**Finding the pressure at which CsPb2Cl5 (I4/mcm) reaches a target lattice parameter c**

To find the pressure that gives CsPb2Cl5 (I4/mcm) a lattice parameter c of 14.3265 Å (within 0.0700 Å), I ran a series of SevenNet-0+D3(BJ) calculations in SevenNet. Of all the settings one might want, only 0, 1, 2 and 3 GPa can actually be computed.

I started at 0 GPa, which gives 14.8680 Å. Here it helps to recall that pressure usually shortens the lattice parameters. The value is currently too high, so the next run uses 2 GPa and gives 13.8895 Å. Fitting a straight line to the last two runs gives roughly 1.1 GPa. Taking the nearest available setting, 1 GPa, the result is 14.2915 Å. This result is close enough to 14.3265 Å, and the search ends after three runs.